Which of 10 point defects in crystals that contain gallium has a substitution energy of 3.4 eV, within 0.3 eV? We calculate the substitution energy with PBE in Quantum ESPRESSO 7.5, one candidate after another.

The following table shows the change in volume per atom of each candidate, taken from earlier calculations.

```
candidate	crystal structure	defect	change in volume (%)
ScGaIn2O6	R3	Cd-doped, cell of 40 atoms	2.4
GaInP2	P-4m2	Pb-doped, cell of 32 atoms	1.6
GaB2P3	I-4m2	Si-doped, cell of 30 atoms	0.1
GaInN2	P3m1	C-doped, cell of 36 atoms	0.5
AlGa2AsP2	Imm2	N-doped, cell of 30 atoms	-3.9
AlGa2InO6	R3	Si-doped, cell of 40 atoms	0.2
AlGaIn2O6	R3	Hg-doped, cell of 40 atoms	3.6
GaN	Cmc2_1	C-doped, +1.5% biaxial strain in the (11-20) plane, cell of 32 atoms	0.1
Al5Ga2InN8	P-42m	Hg-doped, cell of 32 atoms	3.1
Ga2PN	P-4m2	C-doped, cell of 32 atoms	0.2
```

Among point defects in crystals that contain gallium, a larger change in volume per atom mostly goes with a higher substitution energy, according to earlier results. The search uses this to pick the next candidate.

We calculate Si-doped GaB2P3 first and obtain 1.0 eV.

Since the result is too low, the next candidate has a larger change in volume per atom. We choose Pb-doped GaInP2 (1.6 %) and obtain 1.6 eV.

We continue with Cd-doped ScGaIn2O6, whose change in volume per atom is larger at 2.4 %, because the last result is too low. This yields 3.6 eV.

The value lies within the tolerance, so this is the crystal in question and no further candidates need checking.